Target: a minimum direct gap of 2.485 eV within 0.200 eV, among 9 crystals of two elements. Each candidate is calculated in turn with B3LYP in VASP. The structures used had been relaxed with rev-vdW-DF2. Each candidate with its mean atomic mass, known beforehand:

```
candidate	structure	mean atomic mass (u)
HgS	P3_221	116
SnSe	Pnma	99
BN	P6_3/mmc	12
InCl	I4/mmm	75
GaN	P-6m2	42
CdS	P3_221	72
LiCl	I4/mmm	21
BN	P-6m2	12
HgCl	I4/mmm	118
```

Earlier results for crystals of two elements show that a higher mean atomic mass mostly goes with a smaller minimum direct gap. This guides the choice of candidates. First candidate: SnSe, 1.783 eV. Since the target is undershot, the next candidate is CdS, whose mean atomic mass is lower at 72 u, and it returns 2.446 eV. This crystal is the one looked for, and the search ends here.